The task was to find, by calculation with TASK in GPAW, the biaxial strain in the (0001) plane at which Cd6TeSe2S3 (P3m1) has a minimum direct gap of 1.21 eV within 0.01 eV. I should mention that the geometries were relaxed with PBE before these calculations were done. Keep in mind that we can run it at -1.5, -0.75, 0, +0.75 and +1.5 %, and at no other setting.

The first run, at -0.75 %, gave 1.07 eV. This is below the target, but a single run doesn't show which way to move. A second run at -1.5 % gave 1.00 eV. A straight line through the last two runs reaches the target at about +0.75 %. The nearest setting available is +0.75 %, which gave 1.21 eV. With 1.21 eV at +0.75 %, the target is met. In all, this took three runs.